# Target band gap among crystals that contain antimony

Target: a band gap of 2.3 eV, within 0.1 eV, among 11 crystals that contain antimony. Each candidate is calculated in turn with mBJ in VASP 6.6.1. All structures had been relaxed with PBE before these calculations.

For all candidates, the mean atomic mass is known beforehand:

| candidate | structure | mean atomic mass (u) |
|---|---|---|
| K2LiSb | Cmcm | 52 |
| K6BiSbS8 | Cm | 51 |
| VGaSb4O10 | Cm | 48 |
| In2SbP | Cm | 96 |
| CsSbH2O4 | P2_1 | 40 |
| AlSb | zinc blende | 74 |
| AlGa2InSbAs3 | Cm | 78 |
| Na2BiSbSeS3 | Imm2 | 69 |
| SbAsO5 | C2/c | 40 |
| B3Sb2As | P3m1 | 58 |
| AgSbF4 | R-3m | 51 |

For crystals that contain antimony, earlier results show that a higher mean atomic mass mostly goes with a smaller band gap, and the choice of candidates follows this. We start with Na2BiSbSeS3, which gives 0.6 eV. The value is below the target. A candidate with a lower mean atomic mass, VGaSb4O10 at 48 u, gives 2.4 eV. This is within tolerance of the target, 2.3 eV, so this crystal is the one sought. The search took two runs.